# How to set the biaxial strain in the (0001) plane so that MgCo6Si4Ge2 (P3m1) reaches a chosen volume per atom

We want the biaxial strain in the (0001) plane at which MgCo6Si4Ge2 (P3m1) has a volume per atom of 11.936 Å³, give or take 0.040 Å³. The runs below use PBEsol in the unnamed code. Only the following settings are available for the runs: -2, -1, 0, +1 and +2 %.

I started at -2 %, which gives 11.551 Å³. At this point the result is too low. The physics helps here: stretching a crystal usually gives it more volume. So 0 % is the sensible next step, and it returns 11.921 Å³. That is within the tolerance, so the search stops here.